### Tuning the density of Fe2CoGe (F-43m) by biaxial strain in the (110) plane

At which biaxial strain in the (110) plane does the density of Fe2CoGe (F-43m) come to 8.624 g/cm³, within 0.020 g/cm³? Calculations with MACE-MPA-0 in MACE are used to answer this. Results can be obtained for -2, -1, 0, +1 and +2 %, and for no setting in between or beyond.

The initial run is at +1 %. It gives 8.427 g/cm³. So far the result is too low. It is known that stretching a crystal usually lowers its density. This points to 0 % as the next setting, and it gives 8.528 g/cm³.

The last two runs define a straight line that meets the target at about -1.0 %. Running at the nearest available setting, -1 %, gives 8.633 g/cm³. The value falls inside the tolerance, which ends the search.